The task is to find the thickness of a film with (11-20) faces at which NiRu (R-3m) has a mean nearest-neighbour distance of 2.479 Å, to within 0.002 Å. Calculations with PET-OMat-S, performed in UPET 0.3.1, provide the answer. Calculations can be carried out only at the following settings: 5.2, 6.6, 7.9 and 9.2 Å.

The first run, at 5.2 Å, gives 2.458 Å.

An extreme setting was tried first. Its result falls short of the target, which leaves settings on one side only. Next: 6.6 Å, with 2.480 Å.

With this value the target of 2.479 Å is met within the tolerance, and the search is finished.